The question is at which strain along [001] under uniaxial stress the density of Al9Ir2 (P2_1/c) reaches 5.814 g/cm³, within 0.007 g/cm³. I answered it with PBE calculations in CP2K 2026.2. The settings available to me are -3.6, -2.4, -1.2 and 0 %, and nothing in between.

The first run, at 0 %, gives 5.769 g/cm³. Right now the value is too low. Since stretching a crystal usually lowers its density, I moved to -2.4 %. The value there is 5.857 g/cm³. A linear estimate through the last two runs points to about -1.2 %. -1.2 % is the nearest setting available, and it gives 5.813 g/cm³. That is close enough to the target of 5.814 g/cm³, and I stopped there.